This section looks at the density of Mg2Si (Fm-3m). We look for the pressure where it equals 2.00 g/cm³, within 0.01 g/cm³. All runs use r2SCAN in the unnamed plane-wave code. Only the following settings are possible for the runs: -2, -1, 0, 0.9, 2.1, 3, 4.5, 9, 15, 22.5 and 30 GPa.

The first result, at 15 GPa, is 2.40 g/cm³. The result was too high, so the setting had to change. From physics, pressure raises the density. This points to 3 GPa, which gave 2.10 g/cm³. Fitting a straight line to the last two runs, we expect the target at about −1.00 GPa. We run at −1 GPa, as close as we can get. The result is 1.97 g/cm³. A straight line through the last two runs reaches the target at about −0.08 GPa. The nearest setting we can use is 0 GPa. It gives 2.00 g/cm³. This is within the tolerance of the target, so the search ends.